**Finding the strain along [11-20] under uniaxial stress that gives ScGe2SbTe5 (P3m1) a chosen band gap**

At which strain along [11-20] under uniaxial stress does the band gap of ScGe2SbTe5 (P3m1) reach 0.400 eV, within 0.006 eV? Calculations with rev-vdW-DF2 in Quantum ESPRESSO answer this. Runs can be made at 0, +1.2, +2.4 and +3.6 % only.

The first run, at 0 %, gives 0.412 eV. A result that is too high at an extreme setting leaves settings on one side only. The search therefore continued with +1.2 %. This run gave 0.383 eV. Between the neighbouring settings 0 % and +1.2 %, the result crosses the target of 0.400 eV. Both results remain outside the tolerance. Of the two, 0 % comes closest, with 0.412 eV. By a straight line, the target would be reached at about +0.5 %.